### Locating a wanted effective electron mass among crystals that contain calcium

This entry searches 12 crystals that contain calcium for an effective electron mass of 0.30 mₑ within 0.02 mₑ, calculating one candidate at a time by PBE in SIESTA. I list the band gap of each candidate as found in earlier calculations.

\begin{tabular}{lrr}
\hline
candidate & structure & band gap (eV) \\
\hline
CaZn2CdO4 & Pm & 1.00 \\
Ca2ZrTiO6 & Fm-3m & 2.41 \\
Na3CaBiSe4 & P-43m & 1.76 \\
CsCa2Nb3O10 & P4/mmm & 1.48 \\
CaLa4CdSe8 & I-4 & 1.31 \\
BaCaZr2O6 & I-42m & 3.60 \\
SrCaHfGeO6 & F-43m & 4.01 \\
CaLa4ZnSe8 & I-4 & 1.09 \\
CaLa4HgSe8 & I-4 & 0.71 \\
SrCaSn2O6 & P4/mmm & 0.64 \\
CaHfO3 & cubic perovskite & 3.61 \\
BaCaHfTiO6 & F-43m & 2.42 \\
\hline
\end{tabular}

For crystals that contain calcium, earlier results show that a larger effective electron mass mostly comes with a larger band gap. This guides my choice among the candidates.

BaCaZr2O6 comes first and gives 0.99 mₑ. That is too high, so I turn to a crystal with a smaller band gap: SrCaSn2O6, whose band gap is 0.64 eV. It gives 0.15 mₑ. A straight line through the last two results puts the target at a band gap of about 1.17 eV. Of the candidates left, CaLa4ZnSe8 comes nearest with 1.09 eV, and it gives 0.27 mₑ. On a straight line through the last two results the target lies at a band gap of about 1.20 eV, so I go to CaLa4CdSe8, which comes nearest among the rest at 1.31 eV. It yields 0.30 mₑ. With this result the crystal matches the target, and I stop.